Here 8 gallium-doped crystals that contain carbon are screened for a substitution energy of 1.581 eV, with a tolerance of 0.060 eV, by calculating one candidate after the other with PET-OMat-S in UPET.

For each candidate, the change in volume per atom is known from previous calculations and is shown below.

| candidate | crystal structure | defect | change in volume (%) |
|---|---|---|---|
| SiGe6C | P3m1 | Ga-doped, cell of 32 atoms | 0.57 |
| Si5GeC4 | Imm2 | Ga-doped, cell of 30 atoms | 0.98 |
| TiSiC2 | P3m1 | Ga-doped, cell of 36 atoms | 0.91 |
| Ti3Ta3Al2C4 | P3m1 | Ga-doped, cell of 48 atoms | -0.07 |
| Si3SnC4 | P-43m | Ga-doped, cell of 32 atoms | -1.56 |
| Si5GeSnC5 | P3m1 | Ga-doped, cell of 36 atoms | 1.26 |
| Si4SnC5 | R3m | Ga-doped, cell of 40 atoms | 1.12 |
| V2Si3C5 | P3m1 | Ga-doped, cell of 40 atoms | 1.01 |

Since earlier results for gallium-doped crystals that contain carbon show that a larger change in volume per atom mostly comes with a higher substitution energy, that relation is used to decide which candidate to try. First up is Ga-doped Si4SnC5, with a result of 1.887 eV. That is too high, so the next candidate should have a change in volume per atom that is smaller: Ga-doped TiSiC2, with 0.91 %. It gives 1.597 eV. This is the crystal we were looking for, so the search stops here.